## Adjusting share of Sn replaced by Pb to reach a target formation energy in SiGe2Sn (Cm)

The task is to find the share of Sn replaced by Pb that brings the formation energy of SiGe2Sn (Cm) to 0.169 eV/atom within 0.005 eV/atom. To this end, calculations were performed with LDA in CP2K. It should be noted that results can be obtained only at 0, 33.3, 66.7 and 100 %.

The initial run was made at 33.3 % and produced 0.105 eV/atom.

To determine the direction of change, given that the value is too low, a second run was made at 100 %. It produced 0.172 eV/atom.

This lies within the tolerance of the target, and the search is concluded after two runs.

An interpolation between the runs indicates that a value of exactly 0.169 eV/atom corresponds to roughly 97.0 %.